The aim here is to find the pressure for which HfO2 (P4_2/nmc) has a change in volume per atom of -2.901 %, to within 0.200 %. Calculations were carried out with UPET 0.3.1 at the PET-OMat-S+D3(BJ) level. Runs are available at 3, 6, 9 and 12 GPa and at no other settings.

The initial setting of 3 GPa results in -1.591 %. Since the first run was made at an extreme setting and the value obtained was too high, the remaining settings all lie on one side. Of these, 9 GPa is the next, and it gives -4.323 %. From the last two runs, a linear estimate puts the target at approximately 5.9 GPa. At 6 GPa, the closest available setting, the value is -3.027 %. This lies within the tolerance, and the search ends here.